This search goes through 12 crystals that contain yttrium, calculating one minimum direct gap at a time with PBE in SIESTA, until one comes within 0.100 eV of 0.784 eV. The table below collects the formation energy of the candidates, taken from earlier calculations.

| candidate | structure | formation energy (eV/atom) |
|---|---|---|
| LuY3O6 | Cm | -3.6655 |
| YSc2InN4 | I-4m2 | -1.4698 |
| YInN2 | P4/nmm | -0.9021 |
| LaLu2YO6 | R32 | -3.4753 |
| YIn3O6 | R3 | -2.1250 |
| YSc2In2N5 | C2/m | -1.1499 |
| NaYO2 | R-3m | -2.8700 |
| Y4N3F3 | C2 | -2.6158 |
| YNbO4 | P-4m2 | -3.0172 |
| LuYO3 | I4/mcm | -3.2234 |
| Y2InN3 | Immm | -1.2443 |
| KYSn2O6 | P4/mmm | -2.0615 |

Earlier results for crystals that contain yttrium show that those with a higher formation energy mostly have a smaller minimum direct gap. We use this to guide the choice of the next candidate. First, we calculate YIn3O6. The result is 1.953 eV. That is too high. Moving to a higher formation energy, we take Y2InN3, whose formation energy is -1.2443 eV/atom. Its result is 1.407 eV. Too high. The next choice is YInN2, with a higher formation energy of -0.9021 eV/atom, and it yields 0.776 eV. This result meets the tolerance, so this crystal is the one we wanted.